The question is which pressure gives Ga3InO6 (Cm) a mean nearest-neighbour distance of 1.895 Å, to within 0.001 Å, and it is answered by PBE calculations in VASP 6.6.1. Here the available settings are 0, 2.5, 5 and 7.5 GPa, and results exist for no others.

The search opens with a run at 2.5 GPa, which gives 1.902 Å.

As the value we have is too high, we use the fact that pressure usually brings the atoms closer together to decide where to go next. This points to 5 GPa, for which the calculation gives 1.895 Å.

The result agrees with 1.895 Å to within the tolerance, and no further runs are needed.